**Finding the thickness of a film with (100) faces that gives SiO2 (rutile) a chosen electron affinity**

This search looks for the thickness of a film with (100) faces at which the electron affinity of SiO2 (rutile) equals 3.470 eV, to within 0.010 eV. All runs are done with HSE06@PBE in GPAW 26.7.0. Relaxation of the structures was done earlier, using PBE. Runs can only be done at 6.4, 8.5, 10.6 and 12.7 Å.

Starting at 12.7 Å, the calculation gives 3.430 eV.

An end setting was tried first, and the value it gave lies below the target. The remaining candidates are therefore all on one side. 10.6 Å is next and yields 3.464 eV. This is within the tolerance. The search is complete.